For Si2GeN4 (Cc), the biaxial strain in the (001) plane is sought that gives a minimum direct gap of 4.59 eV, with a tolerance of 0.02 eV. All runs use mBJ in VASP. Geometries were taken from a prior relaxation with PBEsol. Calculations can be carried out at the following settings only: -2, -1, 0, +1 and +2 %.

At 0 % the first result is 4.44 eV. The value falls short of the target, and one run does not show which way to go, so +1 % is tried next. It gives 4.27 eV. A straight line through the last two runs reaches the target at about -0.9 %. The nearest available setting is -1 %, which gives 4.55 eV. Not far enough yet. The next setting, -2 %, lies further in the same direction and returns 4.59 eV. This is within the tolerance, and the search ends.